Screening films that contain chromium for a target maximum atomic spin moment

The question is which of 11 films that contain chromium reaches a maximum atomic spin moment of 2.269 μB, within 0.070 μB. Candidates are calculated one after another using PBEsol in Quantum ESPRESSO. The candidates, with mean nearest-neighbour distance as known from earlier calculations:

```
candidate,crystal structure,film,mean nearest-neighbour distance (Å)
KCrS2(11-20),R-3m,3.6 Å,2.4925
CrTe(10-10),–,"10 Å, Te at the surface",2.7717
NbCrAlC(11-20),P-6m2,6.0 Å,2.1463
NbCrO4(100),I-4m2,7.7 Å,1.8952
YCrO4(001),I4_1/a,11.1 Å,1.7980
TaCrO4(100),Cmmm,12.9 Å,1.9088
TiCrO4(100),Cmmm,6.4 Å,1.8108
Zr2Ti2CrN5(010),Immm,8.7 Å,2.0915
CrF2(010),P2_1/c,4.6 Å,1.9654
Cr2SO3(100),–,"9 Å, S at the surface",1.8904
CsCrCl3(100),C2/m,6.2 Å,2.5873
```

Guide for the choice: in earlier results for films that contain chromium, mean nearest-neighbour distance and maximum atomic spin moment mostly rise together, a larger mean nearest-neighbour distance with a larger maximum atomic spin moment.

A first calculation for Cr2SO3(100) gives 1.879 μB. To raise the result, the next crystal has a larger mean nearest-neighbour distance: CrF2(010), at 1.9654 Å. Its calculation gives 3.010 μB. Following a straight line through the last two results, a mean nearest-neighbour distance of about 1.9163 Å should fit. TaCrO4(100), with 1.9088 Å, is the nearest remaining and gives 2.246 μB. TaCrO4(100) meets the target with 2.246 μB, after three runs.